**Search of films with (11-20) faces by electron affinity**

Which of 9 films with (11-20) faces has an electron affinity of 4.53 eV, within 0.04 eV? The electron affinity is calculated for one candidate at a time, with SCAN in VASP 6.6.1. The structures come from an earlier relaxation with PBEsol.

Earlier calculations give the band gap of each candidate. The table lists them.

| candidate | crystal structure | film | band gap (eV) |
|---|---|---|---|
| GaInAs2(11-20) | R3m | 4.2 Å | 1.77 |
| BiP(11-20) | R3m | 12.2 Å | 0.23 |
| GaAlSb2(11-20) | R3m | 8.7 Å | 0.74 |
| AlGaInSb3(11-20) | P3m1 | 4.4 Å | 1.25 |
| SnPbTeSe(11-20) | R3m | 4.4 Å | 1.22 |
| LaYS3(11-20) | P3m1 | 9.0 Å | 2.57 |
| Al2SbP(11-20) | R3m | 4.1 Å | 2.07 |
| Al2SbAs(11-20) | R3m | 10.5 Å | 0.66 |
| AlGa3AsP3(11-20) | R3m | 5.8 Å | 0.54 |

Earlier results for films with (11-20) faces help here. In these, the electron affinity is mostly smaller when the band gap is larger.

First candidate: AlGa3AsP3(11-20). Result: 5.05 eV. This is too high, so we need a larger band gap. SnPbTeSe(11-20) has 1.22 eV. Its result is 3.53 eV. Draw a straight line through the last two results. It meets the target at a band gap of about 0.77 eV. So we try GaAlSb2(11-20), whose band gap is 0.74 eV. It gives 4.11 eV. The result is below the target. We pick a crystal with a smaller band gap. This is Al2SbAs(11-20), at 0.66 eV. It gives 4.52 eV. This crystal fits. The search stops here.